We calculate the longitudinal speed of sound of 9 crystals of space group P-42m one after another, with PBE in VASP 6.6.1, until one lands within 0.100 km/s of 6.026 km/s.

The mean atomic mass of every candidate is already known:

| candidate | mean atomic mass (u) |
|---|---|
| Zn6BeCdS8 | 48 |
| ScAl2InN4 | 34 |
| Zr2HfSnO8 | 51 |
| Ga4SbAs2P | 73 |
| B4SbAs2P | 43 |
| Al4SbAs2P | 51 |
| AlGaIn2As4 | 78 |
| Mg2ZnCdSe4 | 68 |
| AlGaIn2P4 | 56 |

For crystals of space group P-42m, earlier results link a higher mean atomic mass to a lower longitudinal speed of sound in most cases. The search uses this to pick candidates. The first calculation treats Ga4SbAs2P and yields 4.698 km/s. The result stays under the target. The next candidate, Zr2HfSnO8, has a lower mean atomic mass (51 u) and gives 6.055 km/s. This crystal is the one the search looks for, and the search ends after two runs.